Using PBEsol in VASP, we look for the strain along [110] under uniaxial stress that gives Na2LiAlH6 (Fm-3m) a uniaxial stress of 0.66 GPa, within 0.10 GPa. Calculations are available only at the following settings: -2, -1, +1 and +2 %.

We begin at +2 % and obtain 1.37 GPa.

It helps here to recall that more stretching needs more tensile stress. The value obtained so far is too high, so the next run uses +1 %, on the side this indicates, and yields 0.70 GPa. With this result inside the tolerance, the search is complete. It took two runs.